Task for CsSnI2Br (P4/mmm): tune the strain along [100] under uniaxial stress until the uniaxial stress hits -0.9 GPa, within 0.1 GPa. All runs use PBEsol in GPAW. We can run the calculations only at -2, -1, +1 and +2 %.

We start at +1 % and get 0.4 GPa. So far the value is too high, and more stretching needs more tensile stress. This points to -2 % as the next setting. It gives -0.9 GPa. The value is close enough to -0.9 GPa, so the search closes after two runs.